**Screening of films that contain germanium for a specified surface energy**

To find which of 8 films that contain germanium reaches a surface energy of 0.866 J/m² to within 0.040 J/m², candidates were calculated in turn using PBE as implemented in CP2K.

The table below lists the candidates together with their mean nearest-neighbour distance, taken from earlier calculations.

```
candidate      crystal structure   film  mean nearest-neighbour distance (Å)
GeO2(0001)                P3_221  7.6 Å                               1.7746
MoSiGe(100)                 Cmmm  9.3 Å                               2.5798
PtGe(001)                   Pnma  9.1 Å                               2.5210
Pd2SiGe(100)              Pmn2_1  5.2 Å                               2.4517
MoGe2(100)                  Pnma  9.5 Å                               2.6105
ZrGeO4(001)               I4_1/a  7.9 Å                               1.8565
NiRuGe2(100)              Pmn2_1  6.3 Å                               2.3924
SrNi2Ge2(100)             I4/mmm  8.4 Å                               2.4996
```

For films that contain germanium, earlier calculations indicate that the surface energy is mostly higher where the mean nearest-neighbour distance is larger. The search made use of this. A calculation for Pd2SiGe(100), the first candidate, yields 1.117 J/m². The result lies above the target, and the search moves to a smaller mean nearest-neighbour distance. For NiRuGe2(100) (2.3924 Å) the calculation yields 1.551 J/m². The result for NiRuGe2(100) moved away from the target, contrary to the rule of thumb, which shows that the mean nearest-neighbour distance is not the only factor. Since the value exceeds the target, the next candidate is ZrGeO4(001), whose mean nearest-neighbour distance is smaller at 1.8565 Å. Its result is 0.872 J/m². This crystal is therefore the one that was sought, and the search ended there.